The task is to find, among 12 crystals of space group R3m, a crystal whose minimum optical phonon frequency is 28 cm⁻¹ to within 2 cm⁻¹. Candidates are computed one by one with r2SCAN in the unnamed plane-wave code. Earlier calculations give the following values of mean nearest-neighbour distance for the candidates.

| candidate | mean nearest-neighbour distance (Å) |
|---|---|
| Cd2SeS | 2.5736 |
| ZnBe3Te2S2 | 2.2799 |
| Al3In2As3P2 | 2.4623 |
| VGa3O7 | 1.7945 |
| InGaZnO4 | 1.9811 |
| ZnTlAsSe | 2.5189 |
| Zn4CdSe2S3 | 2.3728 |
| YSc2In2N5 | 2.3002 |
| Ga3In2Sb5 | 2.7004 |
| YSc3GaN5 | 2.2481 |
| In2CS | 2.2774 |
| Ge2SnN4 | 1.9787 |

For crystals of space group R3m, previous results suggest that the minimum optical phonon frequency is mostly lower where the mean nearest-neighbour distance is larger. The choice is guided by this.

1. We calculate YSc2In2N5 first and obtain 81 cm⁻¹.
2. The result lies above the target. We therefore move to Ga3In2Sb5, with a larger mean nearest-neighbour distance of 2.7004 Å, and obtain 29 cm⁻¹.

The search is therefore over: this crystal meets the requirement.